At which shear strain between [110] and [001] does the mean nearest-neighbour distance of AlB3N4 (P-43m) reach 1.624 Å, within 0.001 Å? This is determined by calculations with PBEsol in GPAW. No settings other than 0, +1.12, +2.25 and +3.38 % were considered in the calculations.

The first run, at 0 %, gives 1.637 Å. The extreme setting used first gave too high a value. Consequently, only the settings on one side were left to be tried, and the run with +1.12 % followed, yielding 1.631 Å.

A straight line through the last two runs reaches the target at about +2.4 %. The nearest available setting is +2.25 %, which gives 1.624 Å. The target 1.624 Å is thereby reached within the tolerance, and no further runs were made.